PET-OMat-S calculations in UPET 0.3.1 are run one candidate at a time to find which of 12 crystals of three elements has a Young's modulus of 51.02 GPa, within 6.00 GPa. Earlier calculations give the volume per atom for each candidate, as listed below.

| candidate | volume per atom (Å³) |
|---|---|
| Si5GePb2 (Cmm2) | 25.46 |
| VCrAs2 (P-3m1) | 15.83 |
| MgAs2P2 (P2_1/c) | 22.01 |
| NiIrSi (P-62m) | 12.40 |
| ZrTiGe2 (Pmma) | 17.89 |
| Cd5Hg2S7 (R3m) | 26.38 |
| Mg3ZnSi2 (Pn-3m) | 20.41 |
| TaNbMo (P3m1) | 17.37 |
| FeCo6Ni (Pm) | 10.96 |
| HfAu2S3 (Cc) | 29.29 |
| Zr6Sn2B (P-62m) | 20.92 |
| V2SiN (P4/mmm) | 11.85 |

Guiding the choice here is a trend from earlier results for crystals of three elements, in which a larger volume per atom mostly comes with a lower Young's modulus.

Zr6Sn2B is the first candidate. Its Young's modulus is 153.13 GPa. HfAu2S3 follows, as its volume per atom of 29.29 Å³ is larger and the last result was too high. The result is 10.77 GPa. From a linear estimate through the last two results, the target lies near a volume per atom of 26.92 Å³. The closest remaining candidate is Cd5Hg2S7, at 26.38 Å³, giving 47.58 GPa. With the target of 51.02 GPa met within the tolerance, this crystal is the one that was looked for.